The biaxial strain in the (001) plane at which the density of HfO2 (P2_1/c) attains 10.57 g/cm³, within 0.01 g/cm³, was located by means of PBEsol calculations in VASP 6.6.1. Runs are available at -2.25, -1.5, -0.75 and 0 % and at no other settings.

The first calculation, at 0 %, gave 10.32 g/cm³. The current result was too low, and given that stretching a crystal usually lowers its density, the appropriate next setting was −1.5 %. This run returned 10.49 g/cm³. A linear estimate based on the last two runs places the target near −2.21 %. We therefore calculated at −2.25 %, the closest available setting, and obtained 10.57 g/cm³. The target is satisfied at −2.25 %, where the value is 10.57 g/cm³. This required three runs.

The following table gathers every run mentioned in this section, arranged in the order in which each was made.

| strain (%) | density (g/cm³) |
|---|---|
| 0 | 10.32 |
| −1.5 | 10.49 |
| −2.25 | 10.57 |